Among 8 crystals that contain hafnium, we search for one with a density of 8.8 g/cm³ within 0.1 g/cm³, calculating each candidate separately with r2SCAN in VASP. Each candidate's mean atomic mass is known in advance and is given in the following table.

```
candidate    structure  mean atomic mass (u)
Hf2CoNi3Si4       C222                    70
HfWO4           P4/mmm                    71
Sr3HfTiO7         I4mm                    50
Sr3HfTaNbO9       Amm2                    57
CaHfN2        I4_1/amd                    62
MgHfO3             R3c                    50
HfTi2NbN4       P4/mmm                    53
ZrHfMo2Si2      Pmc2_1                    86
```

The next candidate was chosen using a trend from earlier results for crystals that contain hafnium: a higher mean atomic mass mostly goes with a higher density. For the first candidate, MgHfO3, the result is 7.4 g/cm³. The value lies below the target. The next candidate, CaHfN2, has a higher mean atomic mass of 62 u and gives 8.0 g/cm³. The result is below the target, so we choose a crystal with a higher mean atomic mass, namely Hf2CoNi3Si4 (70 u). It gives 8.8 g/cm³. This crystal meets the target within the tolerance, which ended the search after three runs.